Screening of films with (101) faces for a target work function

It was to be determined which of 13 films with (101) faces has a work function of 4.37 eV within 0.04 eV. Candidates were calculated one after the other using VASP 6.6.1 at the r2SCAN level. For each candidate, the mean nearest-neighbour distance was determined in earlier calculations. These values are listed in the following table.

| candidate | crystal structure | film | mean nearest-neighbour distance (Å) |
|---|---|---|---|
| BaRu2As2(101) | I4/mmm | 7.8 Å | 2.60 |
| YTi2S4I(101) | P4/mmm | 12.4 Å | 2.42 |
| BaCu2As2(101) | I4/mmm | 11.8 Å | 2.57 |
| Zr2Rh(101) | I4/mcm | 8.4 Å | 2.66 |
| Zr2Fe(101) | I4/mcm | 6.3 Å | 2.51 |
| KNi2Se2(101) | I4/mmm | 3.7 Å | 2.46 |
| PtO(101) | P4_2/mmc | 8.0 Å | 2.01 |
| BaIr2B2(101) | I4/mmm | 3.7 Å | 2.28 |
| Al3Ru2(101) | I4/mmm | 6.0 Å | 2.49 |
| Cd(101) | I4/mmm | 13.9 Å | 2.98 |
| TiAl(101) | P4/mmm | 9.2 Å | 2.77 |
| Zr2Ir(101) | I4/mcm | 8.5 Å | 2.66 |
| W2B(101) | I4/mcm | 7.2 Å | 2.28 |

Among films with (101) faces, a larger mean nearest-neighbour distance has mostly been found together with a smaller work function in earlier results. The choice of the next candidate is guided by this.

1. A first calculation for Cd(101) gave 4.25 eV.
2. Since the last result was too low, a candidate with a smaller mean nearest-neighbour distance was taken. For TiAl(101) (2.77 Å), 4.37 eV was obtained.

This crystal is therefore the one that was sought, and the search is ended.